The question here is the share of Si replaced by Ge at which the lattice parameter c of CuPdSi4 (R-3m) comes to 19.709 Å, within 0.040 Å. It is answered by calculations with r2SCAN+rVV10 in the unnamed code. Calculations can be done at 0, 25, 50, 75 and 100 % and at no other setting.

At 25 %, the first run gives 19.311 Å. Too low as it stands, the result leaves the direction open, so a second run is made at 75 %, giving 19.685 Å. The result lies close enough to 19.709 Å, so the search stops after two runs.